Reaching a target Fermi velocity in HfTe2 (CdI2 type) by varying the pressure

The question: at which pressure does the Fermi velocity of HfTe2 (CdI2 type) reach 4.10 ×10⁵ m/s, within 0.02 ×10⁵ m/s? Calculations with r2SCAN+D3(BJ) in VASP answer it. Only the settings 0, 0.5, 1 and 1.5 GPa are open to us.

We begin at 0 GPa. The result is 3.66 ×10⁵ m/s. The search starts at the edge of the range of settings. That first value is already too low. So every remaining candidate lies on one side. Next comes 1 GPa. The result is 3.94 ×10⁵ m/s. Draw a straight line through the last two results. It meets the target near 1.57 GPa. We run the nearest setting, 1.5 GPa, and get 4.10 ×10⁵ m/s. This falls within the tolerance. No further runs are needed.